Question: which of 17 crystals of space group P3m1 that contain sulfur reaches a transverse speed of sound of 2.482 km/s, within 0.050 km/s? I compute candidates one by one using Stillinger-Weber in LAMMPS.

For guidance, here is the mean atomic mass of each candidate, known beforehand.

| candidate | mean atomic mass (u) |
|---|---|
| Cd6Te2SeS3 | 92 |
| Zn5HgTe3S3 | 84 |
| Zn4TeS3 | 61 |
| Zn2HgS3 | 71 |
| CdHg4S5 | 108 |
| Zn2SeS | 60 |
| Zn4Hg2SeS5 | 75 |
| ZnHg2S3 | 94 |
| ZnCd3SeS3 | 72 |
| Hg3TeSeS | 140 |
| Zn5CdTe3S3 | 77 |
| Cd8Te3Se4S | 102 |
| Zn3TeSeS | 72 |
| Zn5HgSe2S4 | 68 |
| Hg4TeSeS2 | 134 |
| Cd3TeSeS | 96 |
| ZnCd5Se4S2 | 84 |

For crystals of space group P3m1 that contain sulfur, earlier results show mean atomic mass and transverse speed of sound mostly moving in opposite directions: a higher mean atomic mass usually means a lower transverse speed of sound. I pick candidates accordingly. I start with Zn2SeS, which gives 2.706 km/s. That is too high, so I turn to a crystal with a higher mean atomic mass: ZnCd3SeS3, at 72 u. It gives 2.844 km/s. The result of ZnCd3SeS3 moved away from the target, against the rule of thumb, so the mean atomic mass is not all that counts. Since the value is too high, a candidate with a higher mean atomic mass follows, namely Cd6Te2SeS3 with 92 u. The calculation gives 2.287 km/s. Too low. I pick Zn5HgTe3S3, with a lower mean atomic mass of 84 u, and get 2.408 km/s. The linear estimate from the last two runs is a mean atomic mass near 79 u. The closest remaining candidate is Zn5CdTe3S3, at 77 u. It gives 2.500 km/s. That puts it within the tolerance of the target, so this is the crystal sought, found after five runs.